Finding a crystal with a given band gap among crystals of space group P-1

Our task is to find, among 10 crystals of space group P-1, a crystal with a band gap of 2.25 eV, within 0.20 eV. Each candidate is calculated in turn with LAK, using VASP. The starting point for these calculations was a set of structures already relaxed with r2SCAN.

As a guide, the following table gives the known mean atomic mass of each candidate.

<table>
<tr><th>candidate</th><th>mean atomic mass (u)</th></tr>
<tr><td>NaSb3H2O9</td><td>35.6</td></tr>
<tr><td>ZnGe2O5</td><td>36.3</td></tr>
<tr><td>V2GaBiO8</td><td>42.4</td></tr>
<tr><td>SrGe2O5</td><td>39.1</td></tr>
<tr><td>MgGe2O5</td><td>31.2</td></tr>
<tr><td>AlCu</td><td>45.3</td></tr>
<tr><td>NaAs3H2O9</td><td>26.3</td></tr>
<tr><td>NaP3H2O9</td><td>17.5</td></tr>
<tr><td>HfTiTaRuO8</td><td>53.0</td></tr>
<tr><td>ZrTa8Nb</td><td>163.2</td></tr>
</table>

Since earlier results for crystals of space group P-1 mostly pair a higher mean atomic mass with a smaller band gap, we can use the mean atomic mass to steer the search among these candidates.

Our first choice is NaP3H2O9, for which we obtain 6.48 eV. Since the result is too high, HfTiTaRuO8 comes next. Its mean atomic mass of 53.0 u is higher. The calculation gives 0.25 eV. The straight line through the two most recent results reaches the target at a mean atomic mass of about 41.6 u. Choosing the nearest remaining crystal, V2GaBiO8 with 42.4 u, we find 2.33 eV. Since this is within the tolerance of the target, this crystal is the one we were looking for.